**The Young's modulus of crystals that contain manganese and the search for a wanted value**

Which of 11 crystals that contain manganese has a Young's modulus of 282.20 GPa, within 10.00 GPa? Calculations with LDA in the unnamed code answer this, one candidate at a time. Earlier calculations provide the volume per atom for every candidate, as collected below.

```
candidate  structure  volume per atom (Å³)
La2MnCoO6      Fm-3m                10.604
MnCo2Si      Heusler                10.438
MnAlNiRh        Pmmm                12.216
Mn4FeCo3      P4/mmm                10.577
Mn2FeNi       P4/mmm                 9.870
Mn3ZnS4        Pm-3m                14.435
Mn4Co3Ni      P4/mmm                10.847
Mn3Ge2Sn      P6/mmm                14.861
MnCo2Sb      Heusler                12.534
Mn6NiIrN2     P4/mmm                 9.766
MnGaCo2      Heusler                10.809
```

Earlier results for crystals that contain manganese show that those with a larger volume per atom mostly have a lower Young's modulus. This guides the choice among the candidates.

A first calculation, for MnCo2Si, gives 315.92 GPa.

As the last result is too high, we move to Mn4Co3Ni, whose volume per atom is larger at 10.847 Å³, and obtain 270.94 GPa.

On a linear estimate from the last two results, the target corresponds to a volume per atom of roughly 10.745 Å³. The closest remaining candidate is MnGaCo2, at 10.809 Å³, which yields 261.06 GPa.

That MnGaCo2 moves the result away from the target runs against the rule of thumb and indicates that more than the volume per atom is involved. The search continues from here. Since the result falls short of the target, we turn to a smaller volume per atom and take Mn4FeCo3, with 10.577 Å³, which gives 277.84 GPa.

This meets the target 282.20 GPa within the tolerance, and the search among the crystals concludes after four runs.